Calculations with PBEsol, done in Quantum ESPRESSO, are used to find the biaxial strain in the (001) plane at which the bulk modulus of GaInP2 (P-4m2) comes to 74.3 GPa, within a tolerance of 0.7 GPa. For reference, the available settings are -2, -1, 0, +1 and +2 %, and no others.

At +2 %, the first calculation yields 68.1 GPa. Since the first run already used the outermost setting and fell short, only one side of the range is left to try. With +1 %, the value comes out at 71.2 GPa. From the last two runs, a linear estimate gives roughly 0.0 %. The next run is at 0 %, the nearest available setting, with a result of 74.5 GPa. That is close enough to the target of 74.3 GPa, and the search stops here.